### Matching a target minimum direct gap within crystals of space group Cm

Among 11 crystals of space group Cm, we look for a minimum direct gap of 1.3 eV within 0.1 eV, running PBE+D3 calculations in CP2K for one candidate at a time. All structures have already been relaxed with PBE+D3(BJ), and we use them as they are. Each candidate comes with a known mean atomic mass, listed below.

| candidate | mean atomic mass (u) |
|---|---|
| In2Sb2Te3Se3 | 109.29 |
| AlB5P2N4 | 16.58 |
| Ga8Te3Se3S2 | 77.60 |
| Ga2SeS | 62.62 |
| In6Se5S | 92.99 |
| Sn4SeS7 | 64.85 |
| Sn4Se5S3 | 80.49 |
| SnSeS | 76.58 |
| AlInSe2 | 74.94 |
| Bi3SbTe6 | 151.43 |
| GaIn3TeSe3 | 97.34 |

For crystals of space group Cm, earlier results show that the minimum direct gap mostly falls as the mean atomic mass rises, with a higher mean atomic mass giving a smaller minimum direct gap. This steers the search.

First we calculate SnSeS and obtain 0.8 eV.

The result is too low, so we move to a crystal with a lower mean atomic mass: AlB5P2N4, with 16.58 u. It gives 1.3 eV.

This crystal meets the criterion, and the search closes.